In this part I wanted to find out at which strain along [100] under uniaxial stress the mean nearest-neighbour distance of Mn4TeSe3 (Pmm2) reaches 2.6672 Å, within 0.0006 Å. To answer this I ran calculations with PBE in GPAW 26.7.0. I could only run the calculations at -3.6, -2.4, -1.2 and 0 %.

I began with a run at 0 %, which gave 2.6740 Å.

The value so far was too high. Since stretching a crystal usually moves its atoms apart, I moved to -1.2 %, which gave 2.6717 Å.

A straight line through the last two runs reaches the target at about -3.5 %. The nearest setting I could use was -3.6 %, and it gave 2.6622 Å.

From a linear estimate based on the last two runs, the target should be at about -2.3 %. I ran the closest available setting, -2.4 %, and got 2.6673 Å.

Because this result is within the tolerance of the target, I did not need any further runs.